## Finding a chosen density in one of the crystals that contain sodium

Candidates: 13 crystals that contain sodium. Wanted: a density of 4.615 g/cm³, tolerance 0.100 g/cm³. The density is computed candidate by candidate with MACE-MPA-0 in MACE. Already available for all candidates: the mean atomic mass.

```
candidate                  mean atomic mass (u)
Na2Bi2SeS3 (Imm2)                         79.89
NaLiCO3 (C2/m)                            14.99
Na2Li4InSb (R-3m)                         38.79
NaLi6BiO6 (R-3m)                          26.40
BaNaCeNbO6 (F-43m)                        48.93
NaScMn2O6 (I-42m)                         27.38
NaTiO2 (R-3m)                             25.71
NaTaO3 (cubic perovskite)                 50.39
Na2Li2TeO (R3m)                           33.91
NaBS2 (Pmc2_1)                            24.48
Na2Bi2S3O (Imm2)                          72.01
NaNbS2 (P6_3/mmc)                         45.00
Na2SnCl6 (Fm-3m)                          41.93
```

Guide for this search: among crystals that contain sodium, those with a higher mean atomic mass mostly have a higher density. This comes from earlier results. Candidate 1 is NaLiCO3. The calculated density is 2.139 g/cm³. The result is below the target. BaNaCeNbO6 has a higher mean atomic mass (48.93 u) and is tried next. It gives 5.244 g/cm³. A straight line through the last two results puts the target at a mean atomic mass of about 42.05 u. Na2SnCl6 comes nearest among those left, at 41.93 u. It gives 2.511 g/cm³. Linear estimate: mean atomic mass about 47.32 u. Closest left: NaNbS2, at 45.00 u. Value: 4.076 g/cm³. Search ended without a match. From the results so far and the search rule, the wanted crystal should have a mean atomic mass between 45.00 u and 48.93 u. No untried candidate has a mean atomic mass in that range. Closest result: NaNbS2, at 4.076 g/cm³.